Finding the pressure at which ZrZnAgC2 (I-4m2) reaches the wanted volume per atom

The task is to find the pressure giving ZrZnAgC2 (I-4m2) a volume per atom of 18.565 Å³, to within 0.050 Å³. Runs are done with PBE in the unnamed plane-wave code. Calculations can be run at 0, 1.5, 3 and 6 GPa and at no other settings.

The first run, at 1.5 GPa, gives 18.847 Å³. It is known that pressure lowers the volume per atom. With the value too high, the next setting is 6 GPa, and it gives 18.075 Å³. A linear estimate from the last two runs puts the target near 3.1 GPa. We run at 3 GPa, the closest available setting, and get 18.570 Å³. This is within tolerance of the target, so the search ends.